A wanted uniaxial stress for Mg3Al2N4 (C2/c) by adjusting the strain along [001] under uniaxial stress

Calculations with PET-MAD-S 1.6 in UPET are used to find the strain along [001] under uniaxial stress at which the uniaxial stress of Mg3Al2N4 (C2/c) equals −4.2 GPa within 0.4 GPa. Runs are restricted to -3, -1.5, +1.5 and +3 %, and the search is confined to these settings.

Starting at +1.5 %, the result is 2.1 GPa. It is known that more stretching needs more tensile stress. Because the current value is too high, the next run used −3 % and obtained −4.3 GPa. Since the result is within the tolerance, the search ends.